This page follows a search among 10 crystals that contain rhenium for a formation energy of -0.6051 eV/atom, within 0.0300 eV/atom. Each candidate gets its own PBE+D3(BJ) calculation in GPAW 26.7.0. We start from the mean nearest-neighbour distance of each candidate, which earlier calculations provide. These values appear in the table below.

```json
[
  {"candidate": "TaReS4", "structure": "Pm", "mean nearest-neighbour distance (Å)": 2.4008},
  {"candidate": "ReTeSe", "structure": "R3m", "mean nearest-neighbour distance (Å)": 2.5811},
  {"candidate": "Re2TeSeS2", "structure": "P3m1", "mean nearest-neighbour distance (Å)": 2.4848},
  {"candidate": "Re2W2Se5S3", "structure": "P3m1", "mean nearest-neighbour distance (Å)": 2.4619},
  {"candidate": "NbReW2S8", "structure": "P3m1", "mean nearest-neighbour distance (Å)": 2.4148},
  {"candidate": "ReW3Se8", "structure": "Pmm2", "mean nearest-neighbour distance (Å)": 2.5230},
  {"candidate": "ReMoSe4", "structure": "Cm", "mean nearest-neighbour distance (Å)": 2.5104},
  {"candidate": "NbReWMoS8", "structure": "Pmm2", "mean nearest-neighbour distance (Å)": 2.4026},
  {"candidate": "VReS4", "structure": "P-3m1", "mean nearest-neighbour distance (Å)": 2.3654},
  {"candidate": "TaReS4", "structure": "P-6m2", "mean nearest-neighbour distance (Å)": 2.4254}
]
```

We choose candidates using a trend from earlier results for crystals that contain rhenium: where the mean nearest-neighbour distance is larger, the formation energy is mostly higher.

We start with Re2W2Se5S3, which gives -0.4609 eV/atom.

We need a lower result, so we take NbReW2S8, with a smaller mean nearest-neighbour distance of 2.4148 Å. The calculation gives -0.8774 eV/atom.

From the last two points, a straight line gave about 2.4456 Å for the mean nearest-neighbour distance at the target. TaReS4 (P-6m2), with 2.4254 Å, was nearest among those left and gave -0.8147 eV/atom.

After three runs, no remaining candidate has a mean nearest-neighbour distance between 2.4254 Å and 2.4619 Å, which is where the results and the search rule put the wanted crystal. The closest result comes from Re2W2Se5S3, with -0.4609 eV/atom.